# Search over thickness of a film with (110) faces for a wanted ionisation energy of TlBr (rock salt)

The question was which thickness of a film with (110) faces gave TlBr (rock salt) an ionisation energy of 5.42 eV, within 0.03 eV. It was answered with calculations using PBEsol in GPAW. Runs were possible only at the following settings: 4.6, 9.3, 13.9 and 18.6 Å.

At 13.9 Å, the first run gave 5.29 eV.

As the value fell short of the target and one run could not show the direction, a second run was made at 18.6 Å. It returned 5.22 eV.

The previous step moved away from the target, so the search turned to 9.3 Å, on the other side. This gave 5.43 eV.

This met the tolerance, and no further runs were needed. In total, three runs were made.